Problem: find a crystal among 9 crystals that contain scandium with a minimum direct gap of 0.74 eV, within 0.06 eV. Method: calculate the minimum direct gap with rVV10 in Quantum ESPRESSO, candidate by candidate.

For each candidate the volume per atom is already known from earlier calculations:

\begin{tabular}{lr}
\hline
candidate & volume per atom (Å³) \\
\hline
ScInN2 (R-3m) & 12.439 \\
Sc2TiPbO6 (R32) & 13.064 \\
Sc2Ge2Se5 (P-3m1) & 24.315 \\
Sc3GeSbSe7 (P3m1) & 25.362 \\
Sc2Ge2Se2S3 (P3m1) & 22.496 \\
ScGe2SbSe5 (P3m1) & 25.115 \\
ScAl2InN4 (P-42m) & 12.951 \\
ScPbPI2 (P-6m2) & 38.800 \\
ScAlN2 (R-3m) & 10.177 \\
\hline
\end{tabular}

For crystals that contain scandium, earlier results show that volume per atom and minimum direct gap mostly move in opposite directions: a larger volume per atom usually means a smaller minimum direct gap. The choice follows from this. For the first candidate, ScInN2, the calculation gives 2.14 eV. The result is above the target. We therefore turn to a crystal with a larger volume per atom, namely Sc3GeSbSe7 (25.362 Å³), and obtain 0.90 eV. The value exceeds the target, which points to a crystal with a larger volume per atom. ScPbPI2 has 38.800 Å³, and its calculation gives 0.78 eV. Its value matches the target of 0.74 eV within the tolerance, and the search stops after three runs.